**Which of the films with (11-20) faces that contain tin has the wanted electron affinity**

We look for a crystal among 13 films with (11-20) faces that contain tin with an electron affinity of 3.42 eV. A result within 0.05 eV counts. Each candidate is calculated on its own with PBE in CP2K. Before these calculations, the structures had been relaxed with a different method, PBEsol.

Below is the band gap of each candidate. These numbers are from earlier calculations.

```json
[
  {"candidate": "Si3Sn(11-20)", "crystal structure": "P3m1", "film": "6.0 Å, H-capped", "band gap (eV)": 2.2},
  {"candidate": "SnPbSeS(11-20)", "crystal structure": "P3m1", "film": "8.2 Å", "band gap (eV)": 0.7},
  {"candidate": "GeSnTe2(11-20)", "crystal structure": "R3m", "film": "10.7 Å", "band gap (eV)": 0.4},
  {"candidate": "Sn2TeSe(11-20)", "crystal structure": "R-3m", "film": "4.3 Å", "band gap (eV)": 1.0},
  {"candidate": "Ge4SnTe4Se(11-20)", "crystal structure": "R3m", "film": "6.3 Å", "band gap (eV)": 0.4},
  {"candidate": "CdSnSb2(11-20)", "crystal structure": "R3m", "film": "4.6 Å", "band gap (eV)": 0.7},
  {"candidate": "SnGeSiC(11-20)", "crystal structure": "P3m1", "film": "3.7 Å", "band gap (eV)": 0.7},
  {"candidate": "SnPb4Se5(11-20)", "crystal structure": "R-3m", "film": "4.3 Å", "band gap (eV)": 1.3},
  {"candidate": "GeSn2Te2S(11-20)", "crystal structure": "P3m1", "film": "4.2 Å", "band gap (eV)": 1.0},
  {"candidate": "SiGe2Sn(11-20)", "crystal structure": "P3m1", "film": "6.2 Å, H-capped", "band gap (eV)": 1.9},
  {"candidate": "SnC(11-20)", "crystal structure": "wurtzite", "film": "3.6 Å, H-capped", "band gap (eV)": 4.0},
  {"candidate": "Si2GeSn(11-20)", "crystal structure": "R3m", "film": "8.1 Å, H-capped", "band gap (eV)": 1.1},
  {"candidate": "GeSn3C2(11-20)", "crystal structure": "P3m1", "film": "3.8 Å", "band gap (eV)": 0.6}
]
```

For films with (11-20) faces that contain tin, earlier results show that the band gap and the electron affinity mostly move in opposite ways. So a larger band gap points to a smaller electron affinity. I chose candidates with this in mind.

The search begins with SnGeSiC(11-20). Its electron affinity is 4.01 eV.

Since the result is too high, we look for a larger band gap. SnPb4Se5(11-20) has 1.3 eV. Its result is 3.34 eV.

A straight line through the last two results puts the target at a band gap of about 1.2 eV. Of the crystals left, Si2GeSn(11-20) comes closest, at 1.1 eV. It gives 3.45 eV.

This is within the tolerance of the target. So this is the crystal we were looking for.